I ask which of 10 crystals that contain aluminium has a formation energy of -0.619 eV/atom, within 0.020 eV/atom, and calculate the formation energy for one candidate at a time with PET-MAD-S 1.6 in UPET. Earlier calculations give the following values of mean nearest-neighbour distance for the candidates.

```
candidate	structure	mean nearest-neighbour distance (Å)
CaAl2Ge2	P-3m1	2.6370
Zn2AlAg	F-43m	2.7228
Al7As6P	R3	2.4312
AlGa4BN6	P3m1	1.8322
Al2In2Sb2AsP	Pmm2	2.5557
AlIr7	Fm-3m	2.7119
Al2In2Sb2AsP	Pm	2.5596
AlN	zinc blende	1.8925
AlIn3As4	Amm2	2.5488
Al3GaSb2AsP	Pm	2.4765
```

In earlier results for crystals that contain aluminium, crystals with a larger mean nearest-neighbour distance mostly had a higher formation energy. I rely on this when picking the next candidate. I start with AlN and obtain -1.635 eV/atom. That is too low, so I turn to a crystal with a larger mean nearest-neighbour distance: CaAl2Ge2, whose mean nearest-neighbour distance is 2.6370 Å. It gives -0.483 eV/atom. From the last two results, a straight line points to a mean nearest-neighbour distance of about 2.5491 Å. I take AlIn3As4, whose mean nearest-neighbour distance of 2.5488 Å is the closest remaining, and get -0.422 eV/atom. The result for AlIn3As4 moved away from the target, against the rule of thumb, so mean nearest-neighbour distance is not all that counts. I continue the search. Since the result lies above the target, I choose a candidate with a smaller mean nearest-neighbour distance. It is Al7As6P (2.4312 Å), and the result is -0.631 eV/atom. This crystal meets the target of -0.619 eV/atom, so the search ends here.